The task is to find, among 12 point defects in crystals that contain sulfur, one whose change in volume per atom equals 3.06 % within 0.20 %. Each candidate is calculated in turn with VASP at the PBE+D3(BJ) level. In the following table, the distance to the site's neighbours known from earlier calculations is shown for each candidate.

| candidate | crystal structure | defect | mean distance to neighbours (Å) |
|---|---|---|---|
| NbW2MoS8 | P-6m2 | 12.5% Sb | 2.988 |
| NbSeS | P-6m2 | Mo-doped, cell of 24 atoms | 2.436 |
| SnS2 | CdI2 type | Al-doped, −1.2% biaxial strain in the (0001) plane, cell of 27 atoms | 2.448 |
| TaReMo2S8 | Imm2 | 6.25% Sb | 2.768 |
| W2Mo2Se3S5 | P3m1 | 16.7% I | 2.823 |
| TiSnSe2S2 | P2/m | Nb-doped, cell of 24 atoms | 2.504 |
| NbW3S8 | Pmm2 | P-doped, cell of 24 atoms | 2.428 |
| Sn2TeSeS2 | P3m1 | 25% Ga, +1% biaxial strain in the (0001) plane | 2.917 |
| WTeS | P-6m2 | Bi-doped, cell of 24 atoms | 2.877 |
| WMoSe2S2 | P3m1 | Cl-doped, +1.5% biaxial strain in the (0001) plane, cell of 24 atoms | 2.512 |
| Al4TeSe2S | P3m1 | Bi-doped, cell of 32 atoms | 2.762 |
| MoTeS | Pm | 12.5% Bi | 2.858 |

Among point defects in crystals that contain sulfur, those with a larger distance to the site's neighbours have mostly been found to have a larger change in volume per atom as well. The choice is guided accordingly.

A first calculation is made for Mo-doped NbSeS, giving -1.07 %. The value falls short of the target. Next, Bi-doped WTeS is chosen for its larger distance to the site's neighbours (2.877 Å), and -0.10 % is obtained. As the value lies below the target, NbW2MoS8 with 12.5% Sb is selected, having a larger distance to the site's neighbours of 2.988 Å. It gives 3.04 %. The crystal looked for is thus identified, its result matching the target of 3.06 %.